The question for GaAs (zinc blende) is at which biaxial strain in the (001) plane its mean nearest-neighbour distance reaches 2.443 Å, within 0.002 Å. We are answering it with MS2 calculations in VASP. We can carry out the calculations at -4.5, -3, -1.5 and 0 %, and at no other settings.

The first run, at −3 %, gives 2.420 Å. So far the result is too low. Since stretching a crystal usually moves its atoms apart, we moved to 0 % next, and that gave 2.444 Å. This is close enough to the target of 2.443 Å, and we stop after two runs. By interpolation between the runs, exactly 2.443 Å lies at about −0.12 %.